For WMo (R-3m), the pressure that gives a maximum zone-centre phonon frequency without LO shift of 235.23 cm⁻¹, within 0.90 cm⁻¹, is sought with PBEsol calculations in the unnamed plane-wave code. The search is limited to runs at 0, 3, 6 and 9 GPa.

Starting at 6 GPa gives 241.05 cm⁻¹. That is too high, and one run does not show which way to go. A second run at 9 GPa gives 246.75 cm⁻¹. A straight line through the last two runs reaches the target at about 2.9 GPa. The nearest available setting, 3 GPa, gives 235.10 cm⁻¹. That meets the target of 235.23 cm⁻¹ within tolerance. The search stops here, after three runs.